Out of 10 crystals that contain antimony we seek one whose elastic constant C11 is 80.4 GPa to within 3.0 GPa, computing the elastic constant C11 for one candidate at a time with PBE+D3(BJ) in VASP 6.6.1. The following values of volume per atom come from earlier calculations on the candidates.

| candidate | structure | volume per atom (Å³) |
|---|---|---|
| AlSb | zinc blende | 29.17 |
| BiSbS3 | R3m | 24.52 |
| GaSb | zinc blende | 28.83 |
| InSb | zinc blende | 35.04 |
| BiSbSe3 | R3m | 27.17 |
| Al2SbAs | P-4m2 | 25.85 |
| Sb2Se | P4/nmm | 25.36 |
| Be2SbI | P3m1 | 24.07 |
| BiSbI3Cl3 | P3 | 35.99 |
| BiSbBr6 | R3 | 34.45 |

A guide for the search comes from earlier results for crystals that contain antimony. Within this group, a larger volume per atom mostly goes with a lower elastic constant C11.

The first run is for Be2SbI and gives 97.4 GPa.

The result lies above the target, which points to a larger volume per atom. The next candidate is BiSbSe3, with 27.17 Å³, and it gives 90.1 GPa.

Because the last result exceeds the target, GaSb is taken next for its larger volume per atom of 28.83 Å³. Its result is 77.4 GPa.

GaSb is the crystal sought, with a value of 77.4 GPa against a target of 80.4 GPa, found after three runs.